Among 10 crystals that contain tellurium, a crystal with a minimum direct gap of 1.1 eV within 0.1 eV is sought. The candidates are calculated one after another with PBE0@PBE in GPAW. Prior to these calculations, the structures were relaxed with PBE.

Each candidate's mean atomic mass, already known, is given in the table below.

```
candidate       structure  mean atomic mass (u)
Pb6Te5O              C2/m                158.10
Pb3TeSeS             Imm2                143.37
CdPbTeSe             P3m1                131.55
W2TeO9               Cmmm                 53.27
MgTe             wurtzite                 75.95
Cd5Te2Se3            Imm2                105.42
Y2TeO2             I4/mmm                 67.48
MgTe          zinc blende                 75.95
MgTe            NiAs type                 75.95
Sn2Pb2Te2SeS           Pm                127.26
```

Earlier results indicate that, within crystals that contain tellurium, the minimum direct gap mostly falls as the mean atomic mass rises: those with a higher mean atomic mass have a smaller minimum direct gap. The search was directed on this basis.

Calculation of Cd5Te2Se3 as the first candidate yields 1.6 eV. The result lies above the target. Accordingly, Sn2Pb2Te2SeS, whose mean atomic mass of 127.26 u is higher, is calculated next and gives 1.1 eV. The target of 1.1 eV is reached within the tolerance, and the search was completed after two runs with this crystal.